Which of the crystals of space group I-4m2 that contain arsenic has the desired elastic constant C33?

The question is which of 14 crystals of space group I-4m2 that contain arsenic has an elastic constant C33 of 59.68 GPa, within 2.00 GPa. The elastic constant C33 was calculated for one candidate at a time, with PET-OMat-S in UPET 0.3.1. For each candidate, the mean nearest-neighbour distance from earlier calculations is as follows.

```
candidate    mean nearest-neighbour distance (Å)
InB2AsP2                                    2.13
AlGa2In2As5                                 2.54
Ga2InAs3                                    2.53
Ga3As2P                                     2.45
Al2GaSbAs2                                  2.53
Al3As2N                                     2.23
GaIn2SbAs2                                  2.65
In5SbAs4                                    2.71
Al2CuAsS2                                   2.34
Ga2SbAs2P                                   2.52
Ga3As2N                                     2.27
In3As2N                                     2.46
In5Sb3As2                                   2.77
Al2CuAsTe2                                  2.54
```

Earlier results for crystals of space group I-4m2 that contain arsenic show that those with a larger mean nearest-neighbour distance mostly have a lower elastic constant C33, and this is used to guide the choice of candidates.

The first candidate is Al2CuAsTe2, with a calculated elastic constant C33 of 80.41 GPa. The value is too high. Moving to a larger mean nearest-neighbour distance, the next candidate was GaIn2SbAs2, with 2.65 Å, and it gave 67.08 GPa. A linear estimate from the last two points places the target near a mean nearest-neighbour distance of 2.71 Å. The closest remaining candidate is In5SbAs4, at 2.71 Å, which yielded 65.60 GPa. Since the result is above the target, I chose a crystal with a larger mean nearest-neighbour distance, namely In5Sb3As2 (2.77 Å), which gave 58.96 GPa. This crystal is therefore the one that was sought.